At which pressure does the lattice parameter a of Mg3TeSeS (P3m1) reach 4.2587 Å, within 0.0030 Å? I answer this with PBE calculations in GPAW. Keep in mind that the calculations cover just 0, 0.5, 1 and 2 GPa. Values in between were not computed.

At 0 GPa, the first result is 4.2756 Å. With the value too high, I look at what we know: pressure usually shortens the lattice parameters. This points me to 1 GPa, and that run gives 4.2431 Å. The linear estimate from the last two runs is about 0.52 GPa. I use 0.5 GPa, the nearest available setting, which gives 4.2589 Å. This meets the target of 4.2587 Å within the tolerance, and the search stops.